Tuning the volume per atom of ZrTi3Si4 (Pm) through the biaxial strain in the (001) plane

The aim of this part of the work was to locate the biaxial strain in the (001) plane for which the volume per atom of ZrTi3Si4 (Pm) equals 15.49 Å³ within a tolerance of 0.02 Å³. The calculations were carried out with PET-MAD-S 1.6 in UPET. Since runs are possible only at -1, -0.5, 0, +0.5 and +1 %, the answer is restricted to these values.

Starting at 0 %, we obtain 15.59 Å³. It is known that stretching a crystal usually gives it more volume. As the current result was too high, this pointed to −1 % as the next setting, and the run there gave 15.40 Å³. The straight line defined by the last two results crosses the target at approximately −0.53 %, so the next run was made at −0.5 %, the nearest available setting. It yields 15.49 Å³. The result is thus within the tolerance, and the search concluded after three runs in total.